The task is to find the biaxial strain in the (0001) plane for which the volume per atom of Al4InAs2P3 (R3m) equals 23.15 Å³, allowing 0.04 Å³. Runs are done with GFN1-xTB in tblite. We are restricted to 0, +0.8, +1.6 and +2.4 %. Any other setting cannot be run.

Run 1, at 0 %, gives 22.42 Å³. The result is too low, and stretching a crystal usually gives it more volume. Moved to +0.8 % accordingly, which gives 22.66 Å³.

From a linear estimate the target lies at about +2.43 %. The run at +2.4 %, as near as is available, gives 23.16 Å³. This meets the target. Setting +2.4 %, result 23.16 Å³, after three runs.